At which strain along [110] under uniaxial stress does the density of SiO2 (rutile) come to 4.129 g/cm³, within 0.006 g/cm³? This is answered with PBEsol in SIESTA. The calculations cover only the settings -1.2, 0, +1.2 and +2.4 %.

The search starts at 0 %. This gives 4.209 g/cm³. So far the value is too high. It is known that stretching a crystal usually lowers its density. The search therefore moves to +1.2 %, which gives 4.168 g/cm³. A straight line through the last two points crosses the target at about +2.3 %. The run at +2.4 %, the nearest setting, gives 4.127 g/cm³. With this, the target is reached. Three runs were needed in total.